The search covers 12 crystals of three elements, with the aim of finding an effective hole mass of 0.12 mₑ (tolerance 0.03 mₑ). Candidates were calculated one after another with PBE in FLEUR. The structures used in these calculations had previously been relaxed with PBEsol.

Values of the minimum direct gap from earlier calculations are collected below for all candidates.

```
candidate,minimum direct gap (eV)
GaInO3 (P6_3/mmc),1.835
LuAl3N4 (P3m1),2.957
Zr2SN2 (P6_3/mmc),1.643
BaInAs (P3m1),0.791
Tl2IBr (P4/mmm),1.588
AlInAs2 (P-4m2),0.710
TiSi2C3 (I-4m2),0.849
LiZnP (half-Heusler),1.730
BaMg2As2 (P-3m1),1.569
BaMg2Sb2 (P-3m1),1.550
Al3AsP2 (P3m1),2.415
AgAuS (Cmcm),0.413
```

For crystals of three elements, earlier results indicate that the effective hole mass tends to be larger when the minimum direct gap is larger. This was used to select the next candidate. The calculation for Zr2SN2, taken first, yields 0.46 mₑ. The result is too high. The next candidate, TiSi2C3, has a smaller minimum direct gap (0.849 eV) and gives 0.72 mₑ. TiSi2C3 moved the result away from the target. The minimum direct gap thus does not fully govern the outcome, and the search was continued. Since the value exceeds the target, AlInAs2 was taken next because of its smaller minimum direct gap of 0.710 eV. The result is 0.12 mₑ. The result matches the target of 0.12 mₑ within the tolerance, so this is the crystal sought.